The search looks for the pressure that brings the volume per atom of SiGe2Pb3 (P3m1) to 31.841 Å³ within 0.060 Å³, using PBE calculations in Quantum ESPRESSO 7.5. Runs are possible only at 0, 0.5, 1 and 1.5 GPa.

Run 1 at 0.5 GPa: 32.196 Å³.

So far the value is too high. Given that pressure lowers the volume per atom, 1 GPa is run next and produces 31.804 Å³. With this result inside the tolerance, the search for 31.841 Å³ is complete.